Which of the titanium vacancies has the wanted defect formation energy

Problem: which of 14 titanium vacancies has a defect formation energy of 1.74 eV, within 0.30 eV? The defect formation energy is calculated with PET-OMAD-S in UPET, one candidate at a time. For each candidate, earlier calculations provide the outward shift of the neighbours:

| candidate | crystal structure | defect | mean outward shift of neighbours (Å) |
|---|---|---|---|
| Ti3IrSi4 | Pm | Ti vacancy (site 2 of 3), cell of 31 atoms | −0.10 |
| Ti5V3Si8 | Cmmm | Ti vacancy (site 1 of 3), cell of 31 atoms | −0.05 |
| Zr3TiN4 | Pmmm | Ti vacancy, cell of 31 atoms | 0.10 |
| Ti2Ta2NbC5 | Cm | Ti vacancy (site 2 of 2), cell of 29 atoms | 0.04 |
| TiNbSi4 | Amm2 | Ti vacancy, cell of 29 atoms | −0.09 |
| HfTi3CN | Amm2 | Ti vacancy (next to 1 C and 2 N), cell of 23 atoms | 0.11 |
| Ba3Ti2TaO9 | Cmmm | Ti vacancy, cell of 29 atoms | 0.18 |
| ZrTiC2 | R-3m | Ti vacancy, cell of 27 atoms | 0.10 |
| Ti3NbSi2C2 | Pmm2 | Ti vacancy (site 1 of 3), cell of 31 atoms | 0.18 |
| ZrTi2 | P6/mmm | Ti vacancy, cell of 35 atoms | −0.04 |
| Hf2Ti3NbC6 | C2/m | Ti vacancy (site 2 of 2), cell of 23 atoms | 0.05 |
| TiN | I4/mmm | Ti vacancy, +0.75% biaxial strain in the (001) plane, cell of 53 atoms | 0.05 |
| TiTaNbC3 | I4mm | Ti vacancy, cell of 29 atoms | 0.04 |
| Hf3TiN4 | I4/mmm | Ti vacancy, cell of 31 atoms | 0.09 |

Among titanium vacancies, a larger outward shift of the neighbours has mostly gone with a higher defect formation energy in earlier results, so the search uses this as a guide.

First comes the Ti vacancy in TiN. Its defect formation energy is 3.49 eV.

The result lies above the target, so the Ti vacancy in ZrTi2, whose outward shift of the neighbours is smaller at −0.04 Å, is tried. It gives 1.64 eV.

Match found. The search is complete after two runs.